The question here is which of 9 crystals that contain cadmium has a minimum direct gap of 3.0 eV, within 0.1 eV. I calculated the minimum direct gap for one candidate at a time with r2SCAN+D4 in VASP 6.6.1. Before these calculations, I relaxed the crystal structures with PBEsol. Below, each candidate is listed with its mean atomic mass, which is already known.

\begin{tabular}{lrr}
\hline
candidate & structure & mean atomic mass (u) \\
\hline
BaCd2Sb2 & P-3m1 & 121 \\
Cd4HgSe5 & R3m & 105 \\
Mg2ZnCdO4 & P4mm & 36 \\
CdTe & zinc blende & 120 \\
Mg2CdO3 & C2/m & 35 \\
AlInCdO4 & R3m & 45 \\
Cd3S3O10 & P2\_1 & 37 \\
CaZnCd2O4 & Amm2 & 49 \\
MgZnCd2O4 & Amm2 & 47 \\
\hline
\end{tabular}

Among crystals that contain cadmium, a higher mean atomic mass has mostly gone with a smaller minimum direct gap in earlier results. This guided the choice of candidates.

I began with Cd4HgSe5, which gave 0.5 eV. As the result was below the target, the next candidate needed a lower mean atomic mass. Mg2CdO3, with 35 u, gave 3.0 eV. With this result inside the tolerance, this crystal is the one sought, found after two runs.